The question addressed here is which biaxial strain in the (0001) plane brings the band gap of Mg4TeSeS2 (P3m1) to 1.30 eV, to within 0.02 eV, and it is answered by a series of PBEsol calculations with GPAW. Within the present set of calculations, the setting can take only the values -2, -1, 0, +1 and +2 %, and values in between are not accessible.

The first run, at 0 %, gives 1.39 eV. The result lies above the target. One run alone does not reveal the direction in which to move, so we try +1 % next and obtain 1.46 eV. Drawing a straight line through the two most recent results, we estimate that the target is reached near -1.3 %. We therefore run at -1 %, the closest available setting, and obtain 1.30 eV. With this value inside the tolerance, the search is complete after three runs.